**Exercise: the biaxial strain in the (001) plane that gives CdTe (zinc blende) a chosen mean nearest-neighbour distance**

Exercise: at which biaxial strain in the (001) plane does the mean nearest-neighbour distance of CdTe (zinc blende) reach 2.874 Å, within 0.001 Å? Calculations with PBE in ABINIT answer this. The available settings are limited to 0, +0.5, +1 and +1.5 %.

At 0 %, the first run gives 2.867 Å.
With the value too low and given that stretching a crystal usually moves its atoms apart, the search moves to +1 %. Result: 2.874 Å.
This lies within the tolerance, so the search ends after two runs.